This search looks for the biaxial strain in the (001) plane that brings the band gap of KSbS2 (C2/c) to 1.480 eV, within 0.004 eV, using AM05 in SIESTA 5.4.2. We can run at -0.75, 0, +0.75 and +1.5 %, nothing in between.

The first run, at 0 %, gives 1.513 eV. That is too high, and one run does not show which way to go, so a second run is made at +1.5 %. It gives 1.567 eV.

A linear estimate from the last two runs points to about -0.92 %. The closest available setting, -0.75 %, gives 1.482 eV. This is within the tolerance, so the search ends.